Among 16 crystals that contain yttrium, a crystal with a band gap of 0.662 eV, to within 0.090 eV, was sought. Candidates were calculated one after another with PBE, using VASP. The following table records the mean nearest-neighbour distance of the candidates, taken from calculations made earlier.

| candidate | structure | mean nearest-neighbour distance (Å) |
|---|---|---|
| YAl3Ga2N6 | Pmm2 | 2.05 |
| BaLi2YO5 | P4/mmm | 2.07 |
| KYMo2O6 | P-6m2 | 2.17 |
| LaY | R-3m | 3.63 |
| LaYAl2O6 | P4/mmm | 2.03 |
| YScInN3 | I4mm | 2.28 |
| Y2ZrS2N2 | P-6m2 | 2.46 |
| Y2AlN3 | P-3m1 | 2.30 |
| YNbSi2 | Pmn2_1 | 2.59 |
| Y2Te2Se | P-6m2 | 2.95 |
| Lu2Y2S5O | C2 | 2.49 |
| GdYBi2 | R-3m | 3.18 |
| YAlB2N4 | Pm | 1.63 |
| Y2Zn8InAg | Pmmm | 2.69 |
| YAl3 | Fm-3m | 2.96 |
| YSc2Al3O9 | Cmmm | 1.93 |

In earlier results for crystals that contain yttrium, crystals whose mean nearest-neighbour distance was larger mostly had a smaller band gap. Candidates were chosen with this in mind.

GdYBi2 was calculated first, and its band gap was found to be 0.000 eV. As the value fell short of the target, the next candidate was Y2Zn8InAg, whose mean nearest-neighbour distance was smaller at 2.69 Å. The result was 0.000 eV. Being too low, the result led to the choice of YScInN3, a crystal with a smaller mean nearest-neighbour distance of 2.28 Å, which yielded 0.674 eV. This result identified the crystal that had been sought, after three runs.